**Dependence of the density of SiGeSnO6 (P1) on the biaxial strain in the (001) plane and search for a target value**

For SiGeSnO6 (P1), the biaxial strain in the (001) plane is sought at which a density of 4.10 g/cm³ is obtained, with a tolerance of 0.01 g/cm³. All runs were carried out with PET-OMat-S in UPET 0.3.1. Runs are possible at -4.5, -3, -1.5 and 0 % only, and no other settings were considered.

A first run at 0 % gives 3.82 g/cm³. Because stretching a crystal usually lowers its density, and the current value is too low, the search was moved to -3 %. There, 4.00 g/cm³ was obtained. A straight line through the last two results reaches the target at about -4.7 %. The nearest available setting, -4.5 %, gives 4.10 g/cm³. This result meets the target within the tolerance. The search was accordingly concluded, three runs having been made in all.